Here the share of N replaced by C is varied until the lattice parameter a of Ta2N (P-31m) comes to 5.343 Å, allowing 0.005 Å either way. Each run is a PBE calculation in ABINIT. The set of settings is fixed at 0, 33.3, 66.7 and 100 %, and runs outside that set are not possible.

I started at 66.7 %, which gives 5.379 Å. That is too high, and from one run alone it is not clear which way to go, so a second run is made at 0 %. It gives 5.313 Å.

The linear estimate from the last two runs is about 30 %. The nearest setting I can use is 33.3 %, and it gives 5.345 Å. That falls within the tolerance around the target, which ends the search.